Which of 11 point defects in crystals that contain nitrogen has a substitution energy of 6.119 eV, within 0.300 eV? To answer this, candidates are calculated one after another using PBEsol in VASP. The change in volume per atom of each candidate is known from earlier calculations and is listed below.

| candidate | crystal structure | defect | change in volume (%) |
|---|---|---|---|
| TiMo3C2N2 | P-3m1 | Se-doped, cell of 32 atoms | 3.5 |
| Hf3C2N | I4/mmm | Zr-doped, cell of 30 atoms | 0.3 |
| Sc3AlN4 | Pmmm | O-doped, +0.75% biaxial strain in the (100) plane, cell of 32 atoms | -0.3 |
| InN | wurtzite | Mo-doped, cell of 36 atoms | 0.1 |
| GaAlN2 | P3m1 | P-doped, cell of 36 atoms | 3.9 |
| Zr3Ge3N8 | R3 | Sb-doped, cell of 28 atoms | 2.0 |
| MgSiN2 | Pna2_1 | Sb-doped, cell of 32 atoms | 4.1 |
| Hf4CrN5 | I4/m | C-doped, cell of 30 atoms | 0.4 |
| ScInN2 | P4/mmm | O-doped, cell of 32 atoms | 0.1 |
| Hf4CN3 | Pm-3m | Ti-doped, cell of 32 atoms | -0.8 |
| Ca2ZnN2 | I4/mmm | Ga-doped, cell of 25 atoms | -0.2 |

Earlier results for point defects in crystals that contain nitrogen show that those with a larger change in volume per atom mostly have a higher substitution energy, and this guides the choice of candidates.

1. Starting with O-doped ScInN2 gives a substitution energy of -2.549 eV.
2. Since the result is below the target, Sb-doped MgSiN2 is chosen next for its larger change in volume per atom of 4.1 %. Its result is 6.259 eV.

This meets the target of 6.119 eV to within tolerance, and the search among the crystals ends.